At which biaxial strain in the (010) plane does the volume per atom of W3C (Pnma) reach 12.60 Å³, to within 0.01 Å³? Calculations with PBEsol in VASP answer the question. The available runs cover -2.4, -1.6, -0.8 and 0 % and nothing in between.

At -1.6 %, the first calculation yields 12.67 Å³. So far the result is too high, and stretching a crystal usually gives it more volume. That points the search toward -2.4 %, where the value becomes 12.59 Å³. The value meets the target of 12.60 Å³ within the tolerance. The search is complete after two runs.